The task was to identify, among 10 crystals that contain tantalum, a crystal with a formation energy of -1.405 eV/atom ± 0.100 eV/atom. I calculated candidates one by one using r2SCAN in VASP.

Below, each candidate is shown with its mean atomic mass, known in advance.

```
candidate            mean atomic mass (u)
NaTaAs2 (R-3m)                       88.4
Ta3NbAsP3 (Cm)                      100.4
TaIr2MoSi2 (Pmn2_1)                 119.6
HfTaNb2N4 (P4mm)                     75.2
Ti2Ta2AlRu5 (Amm2)                   99.0
ScTaSn2O6 (Fm-3m)                    55.9
TaMo2 (I4/mmm)                      124.3
TaNb2WO8 (P-1)                       56.5
Sr2ScTaO6 (P4/mmm)                   49.7
Ta8Co (I4/mmm)                      167.4
```

To choose among the candidates, I rely on earlier results for crystals that contain tantalum, which show that those with a higher mean atomic mass mostly have a higher formation energy.

1. I began with TaNb2WO8, whose formation energy I calculated as -2.599 eV/atom.
2. To bring the value up, I picked Ti2Ta2AlRu5, with a higher mean atomic mass (99.0 u), and got -0.713 eV/atom.
3. From a straight line through the last two results, the target lies at a mean atomic mass of about 83.4 u. The run for NaTaAs2, the nearest remaining candidate at 88.4 u, gave -0.533 eV/atom.
4. The result for NaTaAs2 moved away from the target, against the rule of thumb, so mean atomic mass alone does not settle the matter. I continued the search. To bring the value down, I picked HfTaNb2N4, with a lower mean atomic mass (75.2 u), and got -1.349 eV/atom.

With this result inside the tolerance, I have found the crystal, after four runs.